Which share of Al replaced by Ti gives Al4CoNiRh2 (P4/mmm) a volume per atom of 12.8 Å³, allowing 0.1 Å³? The answer comes from calculations with PBEsol, run in VASP 6.6.1. Runs can only be done at 0, 25, 50, 75 and 100 %. Nothing in between is available.

A first run at 0 % gives a value of 12.4 Å³. Run 1 was at an end of the available range. The value was too low. The search continues on the one remaining side. Setting 50 % gives 13.1 Å³. The linear estimate from the last two runs puts the target near 29 %. We run at 25 %, the closest setting, and obtain 12.8 Å³. This meets the tolerance, which ends the search after three runs.